Finding a crystal with a set electron affinity among films with (11-20) faces

Of 10 films with (11-20) faces, we looked for one with an electron affinity of 2.863 eV to within 0.060 eV, calculating the electron affinity with r2SCAN in VASP for one candidate at a time.

The band gap of each candidate was known from earlier calculations:

```
candidate        crystal structure    film  band gap (eV)
NbSi3C4(11-20)                 R3m   6.3 Å           0.45
LaLuO3(11-20)                 P3m1   5.6 Å           2.96
In2AsP(11-20)                  R3m   8.5 Å           1.38
AlInAs2(11-20)                P3m1  10.4 Å           1.53
Cd2TeSe(11-20)                P3m1   4.5 Å           2.58
ZnHg4Te5(11-20)                R3m   6.8 Å           1.15
In2SbP(11-20)                 P3m1   6.7 Å           0.94
PdAs2O6(11-20)               P-31m   9.8 Å           0.44
GeSnSeS(11-20)                 R3m   8.0 Å           1.08
ScTlS2(11-20)             P6_3/mmc   9.3 Å           1.69
```

In earlier results for films with (11-20) faces, the electron affinity was mostly smaller when the band gap was larger. The candidates were chosen with this in mind.

For the first candidate, In2SbP(11-20), the electron affinity came out as 4.290 eV. Too high: the next choice was AlInAs2(11-20), whose band gap was larger at 1.53 eV. The result was 3.857 eV. A straight line through the last two results put the target at a band gap of about 2.88 eV. Of those left, LaLuO3(11-20) came nearest, at 2.96 eV, and gave 1.160 eV. The result was below the target, so ScTlS2(11-20) came next, at a smaller band gap of 1.69 eV. It gave 2.831 eV. It met the target of 2.863 eV, so no further crystals were examined.